Calculations with PBEsol in Quantum ESPRESSO 7.5 were run for Al2GaInN4 (P3m1) to find the biaxial strain in the (11-20) plane giving a mean nearest-neighbour distance of 1.9230 Å, within 0.0020 Å. Runs could be carried out only at -1, 0, +1 and +2 %.

The first run, at +2 %, gave 1.9482 Å. So far the value had been too high. It is established that stretching a crystal usually moves its atoms apart, so 0 % was chosen for the next run, and it gave 1.9291 Å. A straight line through the last two runs reached the target at about -0.6 %. The nearest available setting was -1 %, which gave 1.9184 Å. No setting met the requirement. The neighbouring settings -1 % and 0 % gave results on either side of 1.9230 Å, and both were outside the tolerance. -1 % came closest, at 1.9184 Å, and linear interpolation placed the target at roughly -0.6 %.